Among 10 films with (100) faces that contain nitrogen, one is sought whose ionisation energy lies within 0.080 eV of 4.727 eV. Candidates are calculated one after the other, using PBEsol in the unnamed code.

Earlier calculations give the mean nearest-neighbour distance of each candidate. They are listed below.

```json
[
  {"candidate": "ZnAlNO(100)", "crystal structure": "Pca2_1", "film": "8.2 Å", "mean nearest-neighbour distance (Å)": 1.818},
  {"candidate": "TaZn2N3(100)", "crystal structure": "Cmc2_1", "film": "9.7 Å", "mean nearest-neighbour distance (Å)": 1.929},
  {"candidate": "NaScZn4N4(100)", "crystal structure": "P2/m", "film": "11.5 Å", "mean nearest-neighbour distance (Å)": 2.043},
  {"candidate": "AlB2PN2(100)", "crystal structure": "Imm2", "film": "5.1 Å", "mean nearest-neighbour distance (Å)": 1.553},
  {"candidate": "SiGeSnN4(100)", "crystal structure": "–", "film": "14 Å, Sn at the surface", "mean nearest-neighbour distance (Å)": 1.802},
  {"candidate": "Hf2N2O(100)", "crystal structure": "C2/m", "film": "11.1 Å", "mean nearest-neighbour distance (Å)": 2.074},
  {"candidate": "Ga5Sb3AsN(100)", "crystal structure": "–", "film": "8 Å, N at the surface", "mean nearest-neighbour distance (Å)": 2.309},
  {"candidate": "AlGa2N3(100)", "crystal structure": "Imm2", "film": "6.3 Å", "mean nearest-neighbour distance (Å)": 1.853},
  {"candidate": "Sc5AlN6(100)", "crystal structure": "C2/m", "film": "13.2 Å", "mean nearest-neighbour distance (Å)": 2.143},
  {"candidate": "AlIn2BN4(100)", "crystal structure": "I-4", "film": "11.4 Å", "mean nearest-neighbour distance (Å)": 1.712}
]
```

Earlier results for films with (100) faces that contain nitrogen show that a larger mean nearest-neighbour distance mostly goes with a lower ionisation energy. This guides the choice of candidates. First candidate: AlB2PN2(100), with an ionisation energy of 5.242 eV. Too high. AlIn2BN4(100) is chosen next for its larger mean nearest-neighbour distance of 1.712 Å. The result is 5.085 eV. A straight line through the last two results puts the target at a mean nearest-neighbour distance of about 2.075 Å. Of the candidates left, Hf2N2O(100) comes nearest, with 2.074 Å. It gives 4.796 eV. This crystal is the match. The search took three runs.